The task is to find, among 14 crystals of space group I-4m2, one with a band gap of 3.20 eV within 0.20 eV. Each candidate is calculated in turn with mBJ in VASP. The crystal structures were relaxed beforehand with another method, PBEsol.

The mean atomic mass of each candidate is already known:

| candidate | mean atomic mass (u) |
|---|---|
| GeSb2Se4 | 90.3 |
| BeCd2Se3 | 78.5 |
| HfSi2SnO8 | 40.1 |
| Y2TeSe2 | 92.7 |
| HfCdAs2O8 | 47.4 |
| Si2PbC3 | 49.9 |
| AlGa2P3 | 43.2 |
| ZrHfSiPbO8 | 52.7 |
| Al2BAsP2 | 33.6 |
| Zn3SeS2 | 56.5 |
| SnSiO4 | 35.1 |
| Sc2AsPO8 | 27.0 |
| Si2GeSnO8 | 31.3 |
| Zr2TiSiO8 | 32.2 |

Earlier results for crystals of space group I-4m2 show that those with a higher mean atomic mass mostly have a smaller band gap. This guides the choice of the next candidate. Starting with HfCdAs2O8, the result is 4.81 eV. To bring the value down, BeCd2Se3 is taken next, since its mean atomic mass is higher (78.5 u). The result is 2.32 eV. Since the value is too low, the search moves to a lower mean atomic mass. The choice is Zn3SeS2 (56.5 u), which gives 3.33 eV. The search therefore ends here, after three runs, with the crystal that reaches 3.20 eV.